# A screen of films that contain cobalt for a given net spin moment per atom

This record asks which of 14 films that contain cobalt has a net spin moment per atom of 1.7 μB, to within 0.1 μB. The net spin moment per atom is calculated for one candidate at a time with PBEsol in VASP.

Earlier calculations give the following values of density of states near the Fermi level for the candidates:

\begin{tabular}{lrrr}
\hline
candidate & crystal structure & film & DOS within 0.2 eV of the Fermi level (states/eV per atom) \\
\hline
CoCu3Ru(100) & – & 7 Å, Ru at the surface & 0.937 \\
ThCo2Sn2(100) & P4/nmm & 4.4 Å & 0.939 \\
HfFeCo2(110) & – & 9 Å, Fe at the surface & 0.906 \\
FeCo2Pd2(001) & C2/m & 10.4 Å & 0.964 \\
Co2Cu(001) & P2/m & 6.1 Å & 1.036 \\
FeCo8(100) & I4/mmm & 7.4 Å & 1.162 \\
CoNi2(100) & C2/m & 6.0 Å & 1.474 \\
MnCoP(010) & Pnma & 3.4 Å & 0.855 \\
CoNi2Cu2(110) & I4/mmm & 7.0 Å & 0.960 \\
AlCo3(111) & Cu3Au type & 4.1 Å & 1.151 \\
CoRh2Si2(0001) & – & 10 Å, Co at the surface & 0.769 \\
FeCo2Ru(010) & – & 8 Å, Ru at the surface & 1.335 \\
CoCu2Ru(11-20) & P3m1 & 7.7 Å & 0.991 \\
Co4Ni(001) & Immm & 18.3 Å & 1.167 \\
\hline
\end{tabular}

Earlier work on films that contain cobalt suggests that their densities of states near the Fermi level and net spin moments per atom mostly rise together, a higher density of states near the Fermi level going with a larger net spin moment per atom. That guided the selection here.

MnCoP(010) is calculated first and gives 1.1 μB. Too low. Moving to a higher density of states near the Fermi level, the search takes Co2Cu(001), at 1.036 states/eV per atom, which returns 1.1 μB. With the result too low, the next choice is Co4Ni(001), which has a higher density of states near the Fermi level (1.167 states/eV per atom). The calculation gives 1.4 μB. Taking the last two results as points on a straight line places the target at a density of states near the Fermi level near 1.298 states/eV per atom. With 1.335 states/eV per atom, FeCo2Ru(010) is the nearest remaining candidate. It gives 1.7 μB. This crystal meets the target within the tolerance, and the search finished after four runs.